### Looking through crystals that contain zirconium for a crystal of the right density

The question is which of 13 crystals that contain zirconium has a density of 8.2 g/cm³, within 0.4 g/cm³. The density is calculated for one candidate at a time with LDA in VASP. As a guide, the mean atomic mass of all candidates is listed here.

```
candidate    structure  mean atomic mass (u)
BaZr2PbO6         Amm2                    62
ZrSnPb2O6         P4mm                    72
ZrTa2Fe         P4/mmm                   127
ZrTiPb2O6          R3m                    65
ZrTi3O8             Pm                    30
ZrWN                Cm                    96
Zr2C              R-3m                    65
ZrV2W3            Cmmm                   124
ZrTiSe4          P-3m1                    76
ZrHfSiO6            P2                    44
ZrHfTi2O8           Pm                    41
Ba4Zr3TaO12      Im-3m                    60
Zr2HfO6           Immm                    51
```

For crystals that contain zirconium, earlier results show that those with a higher mean atomic mass mostly have a higher density. That helps decide which candidate to try next.

The first candidate, Ba4Zr3TaO12, gives 7.0 g/cm³. That falls short, so the next candidate is ZrTiPb2O6, with a higher mean atomic mass of 65 u. Its result is 8.3 g/cm³. With this result the crystal counts as a match for 8.2 g/cm³, and no further candidates need to be checked.